Which of 13 crystals of three elements has a minimum direct gap of 0.621 eV, within 0.100 eV? Calculations with LDA in Quantum ESPRESSO, one candidate at a time, can find out. Structural relaxation was done beforehand, with r2SCAN.

The mean atomic mass of every candidate is already known and is listed below.

\begin{tabular}{lr}
\hline
candidate & mean atomic mass (u) \\
\hline
ZrSiO4 (P2\_1) & 30.55 \\
HgPbS2 (R3m) & 117.98 \\
NbO2F (P4/mmm) & 35.98 \\
HfTi3O8 (Cm) & 37.51 \\
Y2Ge2O7 (C2/m) & 39.55 \\
Sc3In2N5 (R3m) & 43.45 \\
LiNO3 (R-3c) & 13.79 \\
Ga2In3P5 (C2) & 63.88 \\
ZrHfO4 (P2\_1) & 55.62 \\
Sr4Cl5F3 (P-43m) & 48.73 \\
TaVO5 (P2/m) & 44.56 \\
SiGeO4 (Imm2) & 27.45 \\
Zn6Te5S (P31m) & 88.53 \\
\hline
\end{tabular}

Among crystals of three elements, a higher mean atomic mass has mostly gone together with a smaller minimum direct gap in earlier results, and that pattern guides the search.

The search starts with Ga2In3P5, which gives 0.767 eV.

Since the value is above the target, Zn6Te5S follows, its mean atomic mass of 88.53 u being higher. It returns 0.877 eV.

Here Zn6Te5S goes the wrong way, which shows that mean atomic mass is not the whole story. The search continues. Since the value is above the target, HgPbS2 follows, its mean atomic mass of 117.98 u being higher. It returns 0.644 eV.

That matches the target of 0.621 eV, so this crystal is the one sought.